Search for a target work function among films with (010) faces that contain silicon

Which of 10 films with (010) faces that contain silicon has a work function of 4.024 eV, within 0.040 eV? The work function is calculated with PBEsol in Quantum ESPRESSO 7.5, one candidate at a time. For each candidate, the mean nearest-neighbour distance is known from earlier calculations:

```
candidate,crystal structure,film,mean nearest-neighbour distance (Å)
Ti2AlIr2Si3(010),–,"9 Å, Al at the surface",2.40
ZrTiSi4(010),P-1,10.0 Å,2.47
Ti2NiPtSi2(010),P2_1/m,7.4 Å,2.38
TiNbSi2(010),–,"8 Å, Nb at the surface",2.62
PtSi(010),Pnma,9.0 Å,2.38
TiCoSi4(010),Amm2,6.9 Å,2.35
VCo2NiSi2(010),P2_1/m,5.3 Å,2.28
NiPtSiGe(010),Pmc2_1,5.9 Å,2.32
CoNi2PtSi4(010),–,"12 Å, Pt at the surface",2.28
Ti2AlPt2Si3(010),–,"11 Å, Al at the surface",2.50
```

Earlier data on films with (010) faces that contain silicon show that the work function is mostly smaller where the mean nearest-neighbour distance is larger. This holds for films with (010) faces that contain silicon and directs the search. A first calculation for Ti2NiPtSi2(010) yields 4.631 eV. The result exceeds the target. Ti2AlPt2Si3(010), whose mean nearest-neighbour distance is larger at 2.50 Å, follows and gives 4.155 eV. Too high, so the search moves to a larger mean nearest-neighbour distance. TiNbSi2(010), with 2.62 Å, gives 3.888 eV. Closest result: Ti2AlPt2Si3(010), with 4.155 eV. According to the results and the search rule, the wanted mean nearest-neighbour distance lies between 2.50 Å and 2.62 Å. None of the untried candidates has a value there.